### Screening of crystals of space group C2 for a target minimum direct gap

For 14 crystals of space group C2, the minimum direct gap is computed one by one with PBE using GPAW, until a value of 0.858 eV within 0.100 eV is found. Values of the volume per atom are available for all candidates from earlier calculations. They are set out in the following table.

| candidate | volume per atom (Å³) |
|---|---|
| SrZrAl6O12 | 12.550 |
| MgSi2SnO7 | 11.666 |
| Ge3Sn3N8 | 13.376 |
| In2CdTe2Se2 | 33.584 |
| Ge2Se3S | 28.407 |
| Si3SnS8 | 24.955 |
| Si4GeSnO12 | 14.227 |
| CdHg2Te3 | 33.342 |
| Ga2Cu2Se3S | 21.919 |
| Si2SnO6 | 14.853 |
| Al2B3As5 | 17.392 |
| Si2SnSe6 | 28.851 |
| Ge4Se5S3 | 27.920 |
| Zr3Hf3Ge2O16 | 11.137 |

Earlier results for crystals of space group C2 show that a larger volume per atom mostly goes with a smaller minimum direct gap. This is used to guide the choice of candidates.

The first candidate is Si2SnO6, and its minimum direct gap comes out as 3.454 eV. Since the result is too high, a larger volume per atom is required. The candidate Si2SnSe6 (28.851 Å³) gives 0.924 eV. This is the crystal that was sought, and the search ends after two runs.